Starting from 10 crystals that contain tantalum, candidates were calculated one by one with MACE-MPA-0 in MACE to find one with a Debye temperature of 470 K, within 9 K. The volume per atom of each candidate was known from earlier calculations and is listed below.

```
candidate   structure  volume per atom (Å³)
Ca2TiTaO6       Fm-3m                  12.4
YTaO4            Pbcn                  13.1
TaNbBi2O8          P2                  13.9
Ta2InCuO6         R32                  12.6
HfTi2TaO8          Pm                  11.7
Ta4VCr2N7        C2/m                   9.9
Li2TaAsO6         R-3                  10.0
Ti3Ta2WSi2         Pm                  15.8
ZrTaSi2        P4/mmm                  17.9
TaAlWC            R3m                  14.2
```

Candidates were chosen using a trend seen in earlier results for crystals that contain tantalum, where a larger volume per atom mostly came with a lower Debye temperature. The first candidate was TaAlWC, with a Debye temperature of 302 K. Since the value was too low, Li2TaAsO6 was calculated next, as its volume per atom of 10.0 Å³ was smaller. The result was 642 K. From the last two results, a straight line pointed to a volume per atom of about 12.1 Å³. The remaining crystal closest to this was Ca2TiTaO6, with 12.4 Å³. Its result was 538 K. A straight line through the last two results put the target at a volume per atom of about 14.0 Å³. Of the crystals left, TaNbBi2O8 came nearest (13.9 Å³), and it gave 323 K. A linear estimate from the last two results placed the target near a volume per atom of 12.9 Å³. The closest remaining candidate was YTaO4, at 13.1 Å³, which gave 471 K. This crystal satisfied the target within the tolerance, and no further candidates were checked.